# Search over strain along [1-100] under uniaxial stress for a wanted transverse strain of Ga2InN3 (P3m1)

For Ga2InN3 (P3m1), the strain along [1-100] under uniaxial stress was sought at which the transverse strain equals -0.511 %, within 0.060 %. The answer was obtained from PBEsol calculations in VASP. Calculations are restricted to the settings -2.4, -1.2, +1.2 and +2.4 %, and no others can be run.

The search was started at +2.4 %, where -0.620 % was obtained.
The run so far gave a value that is too low, and a crystal that is stretched in one direction usually shrinks across it. This points towards +1.2 %, which was run next and gave -0.318 %.
Neither +1.2 % nor +2.4 % gives a result within the tolerance, although the target of -0.511 % lies between their results and no available setting lies between them. The closest value, -0.620 %, was obtained with +2.4 %. The target would be reached at about +2.0 % on a straight line between the two.